At which pressure would the band gap of Al2Ga2GeO8 (C2/m) come to 3.13 eV, within 0.02 eV? We answered this with PW91 runs in GPAW. The geometries used here came from an earlier relaxation with PBEsol. The search was limited to the settings for which runs were possible, namely 0, 1.5, 3 and 6 GPa.

At 6 GPa, the first result was 3.37 eV. Because the first run, at an extreme setting, already gave a value that was too high, the search could only move in one direction. 3 GPa came next and gave 3.22 eV. A straight line through the last two runs reached the target at about 1.2 GPa. The nearest available setting was 1.5 GPa, which gave 3.14 eV. This was within the tolerance, and the search ended after three runs.

All runs are collected in the following table in the order they were carried out.

| pressure (GPa) | band gap (eV) |
|---|---|
| 6 | 3.37 |
| 3 | 3.22 |
| 1.5 | 3.14 |